Finding the strain along [1-100] under uniaxial stress at which Hf3Nb2N5 (R-3m) reaches a target volume per atom

For Hf3Nb2N5 (R-3m), the aim is to find the strain along [1-100] under uniaxial stress at which the volume per atom comes to 10.93 Å³, within 0.01 Å³, using PBEsol calculations in VASP. Only the settings -1, -0.5, 0, +0.5 and +1 % were available for the runs.

With 0 % as the first setting, the result is 10.98 Å³. It is known that stretching a crystal usually gives it more volume. With the present value too high, the next run therefore uses -0.5 %, which yields 10.96 Å³. Drawing a straight line through the last two results puts the target at about -1.25 %, so the next run is at -1 %, the nearest setting available. It gives 10.93 Å³. With this value inside the tolerance, the search is complete after three runs.